Our target is a band gap of 1.3 eV, with a tolerance of 0.2 eV. The candidates are 12 crystals of three elements. We compute their band gaps one by one with AK13 in VASP. All crystal structures had been optimized with HSE06 before the calculations. The mean atomic mass of each candidate is already known. It is listed below.

| candidate | structure | mean atomic mass (u) |
|---|---|---|
| HgPbTe2 | P-4m2 | 166 |
| Sr3SiO | Imma | 61 |
| CaSn2O5 | C2/c | 45 |
| GaAlN2 | P3m1 | 31 |
| GaBiO3 | Cm | 65 |
| CaPb2O5 | C2/c | 67 |
| HgPbS2 | P-4m2 | 118 |
| InBiO3 | Cm | 74 |
| SrTiO3 | I4/mcm | 37 |
| MgSiO3 | R-3 | 20 |
| CaSi2O5 | C2/c | 22 |
| AlBiO3 | Cm | 57 |

Earlier results give us a guide for crystals of three elements. In them, the mean atomic mass and the band gap mostly move in opposite directions. So a higher mean atomic mass points to a smaller band gap.

A first calculation for GaBiO3 yields a band gap of 3.6 eV.

That value is too high. A higher mean atomic mass should help, so we try HgPbS2 (118 u). The result is 1.4 eV.

The result for HgPbS2, 1.4 eV, meets the target of 1.3 eV. The search took two runs.